# Selecting among crystals of three elements by effective electron mass

Among 8 crystals of three elements, we seek one with an effective electron mass of 0.553 mₑ, allowing a deviation of 0.020 mₑ. Each candidate is calculated separately with PBEsol, using GPAW. The crystal structures used here had already been relaxed with r2SCAN+D3(BJ) before these calculations were run. For each candidate, the band gap is already available from earlier calculations and is collected in the table that follows.

```
candidate,structure,band gap (eV)
Hf3SeS5,R3,0.85
MoTeSe,P-3m1,0.40
ZnSn3O4,Pmm2,0.40
GaInS2,R3m,0.95
Ga3In5S8,P3m1,0.85
ZrSn2S6,C2/m,0.49
Mo4Se7S,Cm,0.84
BiTeCl,P6_3mc,1.13
```

The choice of candidates followed a trend seen in earlier results for crystals of three elements, where a larger band gap mostly comes with a smaller effective electron mass.

The search begins with Mo4Se7S, and the calculation gives 0.620 mₑ. The result is too high. A crystal with a larger band gap is chosen next, namely GaInS2, with 0.95 eV, and the calculation gives 0.165 mₑ. To bring the value up, the search turns to Hf3SeS5, which has a smaller band gap of 0.85 eV. Its result is 0.550 mₑ. With this the search ended, since this crystal meets the target of 0.553 mₑ, after three runs in total.